### MgZn3Te2Se2 (P3m1): setting the mean nearest-neighbour distance by biaxial strain in the (0001) plane

For MgZn3Te2Se2 (P3m1), the biaxial strain in the (0001) plane is varied until the mean nearest-neighbour distance reaches 2.5452 Å, within 0.0009 Å. Each value comes from PBEsol in GPAW 26.7.0. Only the settings 0, +0.8, +1.6 and +2.4 % are available for runs.

We start at 0 % and obtain 2.5266 Å. The value so far is too low. Since stretching a crystal usually moves its atoms apart, the next setting is +0.8 %, which gives 2.5326 Å. A linear estimate from the last two points puts the target near +2.48 %. We run at +2.4 %, the closest setting, and get 2.5446 Å. The result lies within the tolerance, and the search ends after three runs.

The following table gives every run from this page in the order it was made.

```
strain (%)  mean nearest-neighbour distance (Å)
0                                        2.5266
0.8                                      2.5326
2.4                                      2.5446
```